This search finds the share of Li replaced by K that gives Li2S (antifluorite) a maximum zone-centre vibration frequency of 198.25 cm⁻¹, within 7.00 cm⁻¹. Each run is a PET-OMAD-S calculation in UPET. Only the settings 0, 37.5, 87.5 and 100 % can be computed.

At 37.5 %, the first run yields 331.69 cm⁻¹. The value lies above the target. With one point the direction is unknown, so a second run follows at 87.5 %, giving 202.78 cm⁻¹. This is within the tolerance, so the search ends.